Task: find the uniaxial strain along z at which BN (wurtzite) has an energy above the undeformed crystal of 16 meV/atom (tolerance 1 meV/atom). Calculations are run with PBE in the unnamed plane-wave code. Calculations can be carried out at +0.6, +1.2, +1.8, +2.4 and +3 % and at no other settings.

Run 1, at +2.4 %: 10 meV/atom. Result so far: too low. It is known that the energy rises as the crystal is deformed further. Accordingly, +3 % was run next and gave 16 meV/atom. The result lies within the tolerance of the target, so the search was ended after two runs.